**Search for the biaxial strain in the (001) plane that gives LaMg7 (P4/mmm) a target maximum zone-centre phonon frequency without LO shift**

At which biaxial strain in the (001) plane does LaMg7 (P4/mmm) have a maximum zone-centre phonon frequency without LO shift of 243.51 cm⁻¹? A deviation of up to 0.50 cm⁻¹ is accepted. The search uses PBEsol calculations run in VASP. Runs are possible only at the following settings: -2, -1, 0, +1 and +2 %.

Run 1: 0 %. Result: 239.87 cm⁻¹. The value falls short of the target. One result does not fix the direction. A second run at -1 % yields 242.22 cm⁻¹. Drawing a straight line through the last two runs puts the target at about -1.5 %. The run is made at -2 %, as close as possible. It gives 244.59 cm⁻¹. Between -2 % and -1 % there is no further setting. Their results enclose the target of 243.51 cm⁻¹. Each result is outside the tolerance. The nearest is -2 %. It gives 244.59 cm⁻¹. The target would be reached at about -1.5 % on a straight line.

The following table gives every run described so far. The rows follow the order in which the runs were made.

| strain (%) | max. phonon at Γ, no LO shift (cm⁻¹) |
|---|---|
| 0 | 239.87 |
| -1 | 242.22 |
| -2 | 244.59 |